# Selecting a crystal by surface energy among films that contain magnesium

Here, 11 films that contain magnesium are candidates, and the task is to find one whose surface energy is 0.97 J/m², within 0.03 J/m². Surface energy is calculated for each in turn with SevenNet-0 in SevenNet. Each candidate's mean nearest-neighbour distance, known from earlier calculations, is given in the following table.

| candidate | crystal structure | film | mean nearest-neighbour distance (Å) |
|---|---|---|---|
| Mg3P2(11-20) | P-3m1 | 8.3 Å | 2.57 |
| MgPbSeS(11-20) | P-6m2 | 7.9 Å | 2.66 |
| MgCd2C3N6(010) | C2/m | 10.3 Å | 1.49 |
| Mg2Ag(001) | I4/mmm | 20.2 Å | 2.88 |
| La2MgTiO6(010) | P2_1/c | 8.4 Å | 2.03 |
| MgSnSb2(11-20) | R3m | 6.9 Å | 2.80 |
| MgSiO3(110) | Cmcm | 10.3 Å | 1.82 |
| MgZnSe2(11-20) | R3m | 8.3 Å | 2.47 |
| MgF2(001) | rutile | 9.3 Å | 1.94 |
| MgB2(11-20) | P6/mmm | 10.6 Å | 1.96 |
| Mg4CdO5(010) | Immm | 4.4 Å | 2.15 |

In earlier results for films that contain magnesium, crystals with a larger mean nearest-neighbour distance mostly show a lower surface energy, and the candidates are chosen accordingly. The search begins with Mg2Ag(001), which gives 0.46 J/m². MgZnSe2(11-20) follows, as its mean nearest-neighbour distance of 2.47 Å is smaller and the last result was too low. The result is 0.40 J/m². Contrary to the rule of thumb, the value for MgZnSe2(11-20) is further from the target, so more than mean nearest-neighbour distance matters. The search proceeds. Since the result is too low, La2MgTiO6(010) is chosen for its smaller mean nearest-neighbour distance (2.03 Å). It gives 0.97 J/m². Here the result falls within the tolerance, identifying this crystal as the one looked for.